Task: find the pressure at which the volume per atom of AlNi (CsCl type) reaches 11.29 Å³, within 0.01 Å³. Calculations use LDA in GPAW 26.7.0. Runs are possible at 0, 1.5, 3 and 4.5 GPa only.

Run 1 at 4.5 GPa gives 11.12 Å³. The value so far is too low. Since pressure lowers the volume per atom, the next setting is 3 GPa. It gives 11.21 Å³. By a straight line through the last two results, the target lies at about 1.7 GPa. Closest setting: 1.5 GPa. It gives 11.29 Å³. The target was 11.29 Å³. This result is within the tolerance, so the search stops.